**Which share of Se replaced by S gives Gd2SeO2 (P-3m1) the right lattice parameter c**

The question here is at which share of Se replaced by S the lattice parameter c of Gd2SeO2 (P-3m1) reaches 6.7171 Å, within 0.0100 Å. We'll answer it with PBE calculations in VASP 6.6.1. Keep in mind that the choices are 0, 25, 50, 75 and 100 %. We can't do a run at any other setting.

We start at 50 % and get 6.8025 Å. The value is above the target, but one run doesn't tell us which way to move. At 0 % we get 6.9129 Å. A straight line through the last two runs hits the target at about 89 %. The nearest setting we can use is 100 %, which gives 6.6913 Å. The target lies between the results at 50 % and 100 %, so we try 75 %, which sits between them. It gives 6.7465 Å. We end up between 75 % and 100 %, two adjacent settings whose results straddle 6.7171 Å. Neither is close enough. If we pick the nearer, that's 100 % at 6.6913 Å, and a straight line between the two results crosses the target at around 88 %.